## Matching a specified volume per atom among crystals that contain hafnium

Target: volume per atom of 28.07 Å³, tolerance 0.40 Å³. Candidates: 11 crystals that contain hafnium. Method: CHGNet 0.3.0. Program: the chgnet package. Calculations are made one candidate at a time.

The mean atomic mass of each candidate is already known and is listed below.

```
candidate            mean atomic mass (u)
HfSnSe4 (Cmmm)                     102.18
Ca3Hf3Cd2C2 (P-4m2)                 90.45
HfWO5 (Pm)                          63.19
ZrHfO4 (P2_1)                       55.62
HfSiO4 (I4_1md)                     45.10
HfTiO4 (Pc)                         48.39
Hf3GeO8 (P-43m)                     61.34
HfCoP (Pnma)                        89.47
Zr3HfO8 (R-3m)                      48.35
Sr3Zr2HfO9 (P4/mmm)                 51.19
ZrHfCN (R3m)                        73.93
```

The choice is guided by earlier results for crystals that contain hafnium: in these, the volume per atom is mostly larger where the mean atomic mass is higher.

For Zr3HfO8, the first crystal calculated, the volume per atom comes out as 11.26 Å³. The value is too low. HfSnSe4, with its higher mean atomic mass of 102.18 u, is calculated next and yields 27.92 Å³. The value lies within the tolerance around the target of 28.07 Å³, so this crystal is the one sought.